The biaxial strain in the (001) plane is varied until the maximum zone-centre phonon frequency without LO shift of CuBS2 (I-42d) equals 647.9 cm⁻¹ to within 1.0 cm⁻¹. Each run is a calculation with PBEsol in VASP. Runs can be carried out at -2.4, -1.2, 0, +1.2 and +2.4 % only.

The search begins at 0 %, where the result is 658.0 cm⁻¹. Being above the target, this result calls for a second run to show the direction of change. At +2.4 %, the value is 648.0 cm⁻¹. The result matches the target within the tolerance, and the workflow stops after two runs.